# Choosing the pressure at which HgBr2 (Cmc2_1) attains a required density

This section looks for the pressure at which the density of HgBr2 (Cmc2_1) comes to 7.02 g/cm³ (to within 0.07 g/cm³). The calculations use SevenNet-l3i5+D3(BJ) in SevenNet 0.13.0. Runs are possible at 0, 1.5, 3 and 4.5 GPa and at no other settings.

A first calculation at 0 GPa yields 6.28 g/cm³. As things stand the result is too low. We know that pressure raises the density, and this points towards 3 GPa. That setting gives 7.47 g/cm³. The last two points, joined by a straight line, reach the target at about 1.9 GPa. The closest available setting, 1.5 GPa, gives 6.99 g/cm³. The result falls within the tolerance, so no further runs are needed. In all, three runs were made.

Below, the runs just described are listed in the order in which they took place.

```
pressure (GPa),density (g/cm³)
0,6.28
3,7.47
1.5,6.99
```